# Finding a suitable mean nearest-neighbour distance among crystals of space group P4/mmm

Among 11 crystals of space group P4/mmm, we search for one whose mean nearest-neighbour distance equals 2.59 Å to within 0.02 Å. Each candidate is calculated in turn with PET-OMat-S in UPET.

The following table gives the mean atomic mass, already available for all candidates.

```
candidate	mean atomic mass (u)
Fe13Pt3	82
CoNi6Pd	65
HfTiB2	62
PdRuMo2	100
KLaRu2O6	48
Fe9Ni2Pt	68
Mn2Ni9Pt	69
TiCo2W	87
ZrNbO4	41
KAg	73
TiAl2Pt	74
```

Earlier results give a useful pointer here: among crystals of space group P4/mmm, those with a higher mean atomic mass tend, in most cases, to have a larger mean nearest-neighbour distance as well.

The first candidate is ZrNbO4, and its mean nearest-neighbour distance comes out as 2.20 Å. Being below the target, this result leads us to HfTiB2, which has a higher mean atomic mass of 62 u. The calculation returns 2.34 Å. A straight line through the last two results puts the target at a mean atomic mass of about 100 u. Among the remaining candidates, PdRuMo2 comes nearest, at 100 u, and it gives 2.59 Å. This crystal is therefore the one being looked for, and the search stops.